# Screening crystals that contain magnesium for a given band gap

This section looks for a band gap of 1.757 eV, within 0.100 eV, among 13 crystals that contain magnesium. We compute the band gap of each candidate separately, with LDA in GPAW. The table below gives the known mean atomic mass of each candidate.

```
candidate,structure,mean atomic mass (u)
Mg2TiSnO6,Pmm2,31
Mg3FeTe4,P-4m2,80
Mg2Zn4CdCuO8,Pm,38
MgZnCdO3,Cm,42
Mg2ZrSnO6,Fm-3m,35
MgHg2Te3,P3m1,135
MgZnO2,Fd-3m,30
Ca2MgCdSi4O12,C2,26
MgS,zinc blende,28
MgZnCdHgTe4,I-4,114
Mg3Zn5S8,Pm,41
Mg4Ni3AgSb4,P-43m,72
Mg2Co3Ni3C2,Pmmm,43
```

In earlier results for crystals that contain magnesium, the mean atomic mass and the band gap mostly move in opposite directions. A higher mean atomic mass thus points to a smaller band gap. This guides the choice.

We start with Mg3Zn5S8. The calculated band gap is 2.328 eV.

The result is too high. We turn to a higher mean atomic mass and choose Mg2Co3Ni3C2 (43 u). It yields 0.000 eV.

Since the result is too low, MgZnCdO3 comes next. Its mean atomic mass of 42 u is lower. The calculation gives 0.768 eV.

The search ended without a match. The results so far and the search rule place the wanted crystal at a mean atomic mass between 41 u and 42 u. No untried candidate falls in that range. The closest result was that of Mg3Zn5S8, at 2.328 eV.